Calculations with SevenNet-l3i5 in SevenNet are made, one candidate after another, to find which of 14 crystals of space group P2_1/c reaches a shear modulus of 42.25 GPa within 3.00 GPa. Listed below is the formation energy of each candidate, as found in earlier calculations.

\begin{tabular}{lr}
\hline
candidate & formation energy (eV/atom) \\
\hline
NaBO2 & -2.25 \\
CoAgP4 & -0.15 \\
Gd2LuScO6 & -3.52 \\
RbCOF3 & -2.05 \\
LaYAl2O6 & -3.10 \\
TiIrO4 & -1.85 \\
Ba2Sb2O5 & -2.05 \\
NiPtAs4 & -0.40 \\
PdPtTe4 & -0.31 \\
HfSe2O6 & -1.72 \\
CoAgBi4 & 0.10 \\
LaLuAl2O6 & -3.14 \\
LiLa2TaO6 & -3.14 \\
NbAlO4 & -2.52 \\
\hline
\end{tabular}

Earlier results for crystals of space group P2_1/c show that those with a higher formation energy mostly have a lower shear modulus. This guides the choice of candidates.

The first calculation concerns PdPtTe4, and the result is 14.36 GPa. Being too low, this result points to a crystal with a lower formation energy. The choice falls on TiIrO4 (-1.85 eV/atom), which yields 75.77 GPa. This is too high, so a crystal with a higher formation energy is taken next: NiPtAs4, whose formation energy is -0.40 eV/atom. It gives 43.50 GPa. This crystal therefore meets the requirement, and the search ends.